Here we search for the biaxial strain in the (0001) plane that gives Al2AsP (P3m1) a maximum zone-centre phonon frequency without LO shift of 459.3 cm⁻¹, within 0.8 cm⁻¹. Each run is a calculation with PBEsol in VASP 6.6.1. We can only run the calculations at the following settings: -0.75, 0, +0.75 and +1.5 %. Values in between are not available.

At 0 %, the first calculation gives 457.7 cm⁻¹.

Too low. To see which way the value moves, we need a second run, this time at +0.75 %. It gives 454.3 cm⁻¹.

The last change went in the wrong direction. On the other side, at −0.75 %, the result is 461.5 cm⁻¹.

Between −0.75 % and 0 % there are no other settings to try, and the target of 459.3 cm⁻¹ falls between their results. Neither result is within the tolerance, though. The best we have is 0 %, at 457.7 cm⁻¹. A straight-line estimate puts the target at about −0.32 %.